Using VASP with vdW-DF-cx, we calculate the electron affinity of 10 sheets that contain selenium one at a time, until one reaches 5.5 eV within 0.1 eV. Before these calculations, the crystal structures were relaxed with PBE+D3(BJ). From earlier calculations, the band gap of every candidate is already known:

| candidate | form | band gap (eV) |
|---|---|---|
| GeAsSe | 3 layers | 1.54 |
| Al2TeSe | 2 layers | 1.42 |
| GeSn2Se6 | single layer | 0.34 |
| ZrHf2Se6 | 2 layers | 0.32 |
| In2SeS | 2 layers | 1.18 |
| PtSe2 | single layer | 1.31 |
| WSe2 | 3 layers | 1.06 |
| Mo2Se3S | 2 layers | 1.15 |
| WMoSe4 | 2 layers | 1.10 |
| SnSe2 | 2 layers | 0.60 |

Guiding the search is a trend seen earlier in sheets that contain selenium, whose members with a larger band gap mostly show a smaller electron affinity.

Starting from Al2TeSe, the calculated electron affinity is 4.0 eV.

Too low. Moving to a smaller band gap, we try GeSn2Se6 (0.34 eV) and get 5.5 eV.

Here the search ends, since this is the crystal that was looked for.